In this exercise we ask at which pressure the lattice parameter a of Cd5HgTe6 (C2/m) reaches 22.319 Å, within 0.030 Å. We answer the question with PBE calculations in VASP. For this task, the runs have been set up at 0, 1, 2, 3 and 4 GPa and at no other settings.

A first run at 0 GPa gives a value of 22.604 Å. Since the value is too high and pressure usually shortens the lattice parameters, there is no need to test settings on the other side. The next run, at 1 GPa, produces 22.477 Å. If we draw a straight line through the two most recent results, it meets the target near 2.2 GPa. We therefore run at 2 GPa, the closest setting we can use, and get 22.337 Å. Since the value now falls within the tolerance, no further runs are needed, and the search finishes after three runs.

The runs discussed so far are summarised below, in the sequence in which they were performed.

| pressure (GPa) | a (Å) |
|---|---|
| 0 | 22.604 |
| 1 | 22.477 |
| 2 | 22.337 |